Search among crystals that contain gold for a given elastic constant C12

An elastic constant C12 of 104.7 GPa, with a tolerance of 3.0 GPa, is to be found among 10 crystals that contain gold. Each candidate is calculated separately with PET-OMAD-S in UPET.

For each candidate, volume per atom is already known from earlier calculations and is listed here:

| candidate | structure | volume per atom (Å³) |
|---|---|---|
| Cs2InAuI6 | P4/mmm | 39.591 |
| NaAu4Sb2 | R-3m | 21.688 |
| GaAuO2 | P6_3/mmc | 11.948 |
| Au3Pb | Cu3Au type | 19.601 |
| AuPd3 | Cu3Au type | 15.122 |
| ScAu4 | I4/m | 17.170 |
| TiGaAu2 | Heusler | 16.226 |
| ScAuSi | half-Heusler | 19.107 |
| HfAu | P4/nmm | 18.826 |
| InAuP2 | R3m | 22.772 |

Among crystals that contain gold, elastic constant C12 mostly falls as volume per atom rises according to earlier results. This trend was used to pick the next candidate. The first candidate is ScAu4, for which an elastic constant C12 of 116.7 GPa is obtained. As the result is above the target, ScAuSi was chosen next for its larger volume per atom (19.107 Å³). This gives 103.5 GPa. With the target of 104.7 GPa matched within tolerance, the search ends at this crystal after two runs.